The goal is a lattice parameter a of 4.0941 Å, within 0.0100 Å, for Zn3Sn2PbP6 (P-4m2), and the setting we vary is the share of P replaced by As. All runs use PBE in VASP. Only the settings 0, 33.3, 50, 83.3 and 100 % are available for runs, so the search is limited to these.

At 0 %, the first calculation yields 4.0733 Å. Since the extreme setting we began with gave a value that was too low, the search could only proceed in one direction. Running 33.3 % next gave 4.1311 Å. Between the neighbouring settings 0 % and 33.3 % the result passes the target of 4.0941 Å, yet neither of them lands within the tolerance. The closest we can get is 0 %, which gives 4.0733 Å. A linear estimate between the two places the target at about 12 %.